This section searches 11 crystals of space group P1 for a band gap of 3.57 eV within 0.20 eV, calculating one candidate at a time with LDA in VASP 6.6.1. Structural relaxation preceded the calculations and was carried out with PBEsol. The following table lists the candidates together with the mean atomic mass of each, already known.

```
candidate,mean atomic mass (u)
LuScSiGeO7,39.33
Ba2AsPBr2,90.06
Si3GeP4SeO,37.58
CoCuAgRh,83.31
GaIn3Te3S,103.63
Li2H6SeSO10,14.55
SiGe2CN4O2,27.34
La2YScBe4O10,33.76
ScAlGa2O6,30.74
Si3GeSeN4O,30.79
HfMn3Fe3Si4Ge2,59.11
```

Among crystals of space group P1, a higher mean atomic mass has mostly gone with a smaller band gap in earlier results, and the choice is made accordingly.

HfMn3Fe3Si4Ge2 is calculated first and gives 0.00 eV.

The result falls short of the target. The next candidate is therefore Li2H6SeSO10, whose mean atomic mass is lower at 14.55 u. Its result is 3.96 eV.

The last two results, connected by a straight line, point to a mean atomic mass of about 18.94 u. The next candidate is therefore SiGe2CN4O2, whose mean atomic mass of 27.34 u is closest. Its result is 3.60 eV.

The crystal sought has thereby been found, after three runs in total.